The effective electron mass of 12 crystals that contain bromine is calculated one by one with LAK in VASP 6.6.1 until one comes within 0.020 mₑ of 0.523 mₑ. The crystal structures had been relaxed with PBEsol before these calculations. Values of the band gap for all candidates come from earlier calculations and are shown here.

| candidate | structure | band gap (eV) |
|---|---|---|
| K2Ge2I3Br3 | Cm | 0.6 |
| CsSnBrCl2 | P4/mmm | 0.7 |
| Cs2CdPbBr6 | Fm-3m | 2.6 |
| Rb2Ge2I3Br3 | Cm | 0.5 |
| MnInBr3 | R3m | 2.2 |
| Li6HS2Br | C2 | 3.9 |
| Tl2Ge2I3Br3 | Cm | 0.5 |
| Cs2Pb2I3Br3 | Cmmm | 1.9 |
| CsSnI2Br | P4/mmm | 0.3 |
| Cs6Br4O | R-3c | 2.2 |
| Cs3I2Br | P4/mmm | 4.5 |
| BaCaBr2F2 | R3m | 5.3 |

For crystals that contain bromine, earlier results indicate that the band gap and the effective electron mass tend to rise together: a larger band gap mostly means a larger effective electron mass. The choice of candidates follows this. Starting with CsSnBrCl2, the calculation gives 0.130 mₑ. The result lies below the target. The next candidate therefore has a larger band gap: Li6HS2Br, at 3.9 eV, which gives 0.531 mₑ. This crystal is the one that was looked for, and the search ends after two runs.